Which of 8 crystals of space group Cc has a minimum direct gap of 1.35 eV within 0.09 eV? The minimum direct gap is calculated with PBE in CP2K, one candidate at a time. Before the calculations, each structure was relaxed with r2SCAN. Each candidate's mean atomic mass, already known, is listed in the table.

```
candidate	mean atomic mass (u)
SiGeSnTe6	109.45
Mg2GeSnO6	33.59
Ca2YNbO6	35.80
SiGeSnSe6	77.03
SiGeSnS6	45.75
Mg2TiGeO6	26.51
SiGeSnO6	35.05
YNbZn2O6	40.86
```

Since earlier results for crystals of space group Cc show that a higher mean atomic mass mostly goes with a smaller minimum direct gap, the choice follows this trend.

For the first candidate, SiGeSnO6, the minimum direct gap is 2.81 eV. Since the result is too high, we turn to a higher mean atomic mass and take SiGeSnS6 (45.75 u). It gives 1.93 eV. Being too high, the result calls for a higher mean atomic mass. SiGeSnSe6, with 77.03 u, gives 1.36 eV. This is the crystal sought, and the search ends.